The question here is which of 11 single layers has an in-plane Young's modulus of 30.7 N/m, within 3.0 N/m. The in-plane Young's modulus is calculated one candidate at a time with PET-OMAD-S in UPET 0.3.1.

The table below gives the mean nearest-neighbour distance of the candidates, as obtained in earlier calculations.

```
candidate      mean nearest-neighbour distance (Å)
Sc2Ge2S5                                      2.57
CdCl2                                         2.63
GaSe                                          2.45
Zn2PBr                                        2.35
Ga3In3Te3SeS2                                 2.58
BAs                                           1.95
Ga                                            2.66
Ga3In3Te2SeS3                                 2.53
CdI2                                          2.97
GaS                                           2.33
GaTe                                          2.55
```

Among single layers, a larger mean nearest-neighbour distance has mostly gone together with a lower in-plane Young's modulus in earlier results. The search uses this as a guide.

The first candidate is Ga3In3Te2SeS3, and its in-plane Young's modulus comes out as 54.2 N/m.

That is above the target, so we choose Ga, whose mean nearest-neighbour distance of 2.66 Å is larger. It gives 31.7 N/m.

It matches the target of 30.7 N/m within the tolerance, and the search stops after two runs.